**Finding a wanted effective electron mass among crystals that contain cadmium**

This section looks for an effective electron mass of 0.716 mₑ among 12 crystals that contain cadmium, with a tolerance of 0.010 mₑ. Calculations use PBEsol in GPAW and are done one by one.

Earlier calculations provide the band gap for all candidates. They are listed here.

| candidate | band gap (eV) |
|---|---|
| Cd2Pb2Te3Se (P3m1) | 1.18 |
| CsCdBrCl2 (P4/mmm) | 1.22 |
| Mg3CdHgSe4S (Pm) | 0.69 |
| GaCd2AgS4 (I-42m) | 0.84 |
| ZnCdC2O6 (R32) | 3.16 |
| K2ZnCdO3 (P2_1) | 0.98 |
| Cd2HgF6 (P-3m1) | 1.93 |
| Cd2PbS3 (P-3m1) | 0.42 |
| MgZnCd2O4 (Cm) | 0.37 |
| BeCdSi2P4 (I-4) | 1.23 |
| MgZnCd2Se4 (P3m1) | 0.84 |
| Zn3CdTe2Se2 (Cmm2) | 0.73 |

Earlier results for crystals that contain cadmium show that those with a larger band gap mostly have a larger effective electron mass. This guides the choice.

First candidate: Cd2HgF6. Result: 0.370 mₑ.

Too low. Next is ZnCdC2O6, whose band gap is larger at 3.16 eV. The result is 0.712 mₑ.

This is the crystal sought. The search ends after two runs.